ZnO (zinc blende): adjusting biaxial strain in the (111) plane to reach a required maximum zone-centre phonon frequency without LO shift

In this example, runs with LDA in CP2K 2026.2 are made at different settings of biaxial strain in the (111) plane until the maximum zone-centre phonon frequency without LO shift of ZnO (zinc blende) lies within 2 cm⁻¹ of 380 cm⁻¹. The admissible settings are -1.5, 0, +1.5 and +3 %, and no values between them are computed.

A first calculation at 0 % gives 403 cm⁻¹. The target is lower than this. A second run, at +1.5 %, is needed to see in which direction to proceed, and it gives 389 cm⁻¹. A linear estimate gives about +2.5 %. The next run uses the nearest available setting, +3 %, and yields 379 cm⁻¹. The target is reached within the tolerance after three runs, and the search ends here.